The target is a strain normal to the plane of -0.300 % for AlGaPN (Pmc2_1), within 0.070 %. To find the biaxial strain in the (001) plane that gives it, runs with RPBE+D3 in GPAW were made. Only the following settings are available for the runs: -1.5, -0.75, +0.75 and +1.5 %.

The first run, at -0.75 %, gives 0.360 %. It is known that a crystal that is stretched in a plane usually gets thinner across it. As the current value is too high, the next setting is +0.75 %, and it gives -0.345 %. That is close enough to -0.300 %, so the search stops after two runs.